Which pressure brings the change in volume per atom of NiSi2 (fluorite) to -4.90 %, within 0.30 %? Calculations with CHGNet 0.3.0, done in the chgnet package, settle this. Only the settings 5, 10, 15 and 20 GPa can be computed.

First run at 5 GPa. Result: -3.10 %.

The value from the first run is too high. That run used an extreme setting, so only one direction is left. We take 10 GPa next. The result is -5.04 %.

This lies within the tolerance. The search is complete after two runs.